## Finding the biaxial strain in the (0001) plane that gives La2SO2 (P-3m1) its wanted effective hole mass

Calculations with PBEsol in Quantum ESPRESSO tell us at which biaxial strain in the (0001) plane the effective hole mass of La2SO2 (P-3m1) equals 1.675 mₑ within 0.020 mₑ. The available runs use 0, +0.8, +1.6 and +2.4 %, and nothing lies in between.

The first run, at 0 %, gives 1.556 mₑ.

The search starts at the end of the available range, but the value there is too low. As a result, every remaining candidate lies on one side, and +0.8 % comes next. It yields 1.664 mₑ. This lies within the tolerance, so the search stops after two runs.